# Finding the pressure that gives NbFeSb (half-Heusler) a chosen volume per atom

In this part I wanted to find out at which pressure the volume per atom of NbFeSb (half-Heusler) reaches 16.474 Å³, within 0.050 Å³. To answer this I ran calculations with PBEsol in VASP. I could only run the calculations at 0, 3, 6 and 12 GPa.

I began with a run at 0 GPa, which gave 17.007 Å³. Because pressure lowers the volume per atom, and my value was too high, I tried 3 GPa next and obtained 16.744 Å³. A straight line through the last two runs reaches the target at about 6.1 GPa. The nearest setting I could use was 6 GPa, and it gave 16.499 Å³. Since this lies within the tolerance, I took it as the final result and stopped.